Which share of Ca replaced by La gives CaIn (I4/mmm) a density of states near the Fermi level of 0.572 states/eV per atom, to within 0.020 states/eV per atom? This is determined by calculations with PBEsol in VASP. The choice of setting is restricted to 0, 25, 50, 75 and 100 %.

At 75 %, the result is 0.816 states/eV per atom. The value is too high, and a single point gives no direction. A second run at 25 % gives 0.561 states/eV per atom.

This matches the target within tolerance. Two runs in total. Between the runs, an interpolation puts exactly 0.572 states/eV per atom at about 27.2 %.